Selecting a crystal from crystals of space group P4/mmm that contain copper by its elastic constant C33

In this protocol the elastic constant C33 of 13 crystals of space group P4/mmm that contain copper is calculated one crystal after the other with SevenNet-l3i5 in SevenNet until one of them reaches 247 GPa within 8 GPa. The following table lists the formation energy of each candidate, as known from earlier calculations.

| candidate | formation energy (eV/atom) |
|---|---|
| Al4CuAg | 0.039 |
| AlNi2Cu | -0.407 |
| LiCuCl2 | -1.047 |
| FeCu3 | 0.073 |
| SrCaCu2Se4 | -0.942 |
| TaAl5CuW | -0.186 |
| Al6CuW | -0.088 |
| CuAgF2 | -0.878 |
| LiCuBr2 | -0.872 |
| KCuCl2 | -0.913 |
| Cu6AuSn | 0.008 |
| LiCuI2 | -0.642 |
| Ta2CuPt | -0.195 |

Earlier results for crystals of space group P4/mmm that contain copper show that those with a higher formation energy mostly also have a higher elastic constant C33, and this guides the choice of the next candidate.

The first candidate is Al4CuAg, for which the elastic constant C33 comes out as 94 GPa.

This is too low, so the next candidate should have a higher formation energy. We choose FeCu3, whose formation energy is 0.073 eV/atom, and obtain 247 GPa.

That agrees with the target of 247 GPa closely enough, so this is the crystal in question, and the search stops.